### Finding the biaxial strain in the (0001) plane that gives YScGaN3 (P3m1) the wanted minimum direct gap

Let's find which biaxial strain in the (0001) plane brings the minimum direct gap of YScGaN3 (P3m1) to 3.13 eV, within 0.02 eV. The calculations use GLLB-SC in GPAW 26.7.0. One thing to keep in mind: the structures were relaxed beforehand with a different method, PBEsol. We can only run the calculation at a fixed set of settings, namely -3.6, -2.4, -1.2 and 0 %.

We start at 0 % and get 3.21 eV. So the opening run was at the edge of the range, and it gave too high a value. There is no room to go further out, which means every remaining candidate is on one side. We take −2.4 % next and get 3.04 eV. A linear estimate from the last two points puts the target near −1.1 %. So we go to −1.2 %, the closest available setting, and get 3.13 eV. Since this is within the tolerance of the target value, there is no need for another run.